For GeO2 (rutile), the biaxial strain in the (001) plane is sought at which the band gap equals 1.38 eV to within 0.02 eV. The calculations employ PBEsol and were run in VASP 6.6.1. Calculations can be carried out only at the following settings: -1.2, 0, +1.2 and +2.4 %.

The initial run was made at 0 % and produced 1.56 eV. This value is too high, and a single run does not show in which direction to proceed. A second run was therefore made at +2.4 %, giving 1.38 eV. This value agrees with the target of 1.38 eV within the tolerance, and the search ends here.